Finding the biaxial strain in the (001) plane that gives AlGa2As2P (I-4m2) a target density

This search asks which biaxial strain in the (001) plane gives AlGa2As2P (I-4m2) a density of 4.13 g/cm³, within 0.01 g/cm³. The calculations are done with optB88-vdW in CP2K 2026.2. Runs can be done at 0, +1, +2 and +3 %, but not at any setting in between or beyond.

The first run, at +1 %, gives 4.16 g/cm³. The value we have is too high, and we know that stretching a crystal usually lowers its density. That points us to +2 %. This run gives 4.11 g/cm³. Between +1 % and +2 %, two neighbouring settings, the result crosses the target of 4.13 g/cm³, yet neither result is close enough to count. The best we can offer is +2 %, which gives 4.11 g/cm³. Linear interpolation places the target near +1.6 %.